Exercise: find the biaxial strain in the (110) plane for which the volume per atom of GaSb (zinc blende) equals 28.355 Å³ to within 0.080 Å³. We use PBEsol, as implemented in VASP 6.6.1. The allowed settings are -1, 0, +1 and +2 %, and no others.

We begin at 0 %. The result is 28.537 Å³.

Physics helps here: stretching a crystal usually gives it more volume. The current value is too high. So we move to -1 %. Its result is 28.137 Å³.

No available setting meets the tolerance. The target 28.355 Å³ falls between the results for -1 % and 0 %, which are neighbours. We report 0 % as the closest, giving 28.537 Å³. Linear interpolation puts the target near -0.5 %.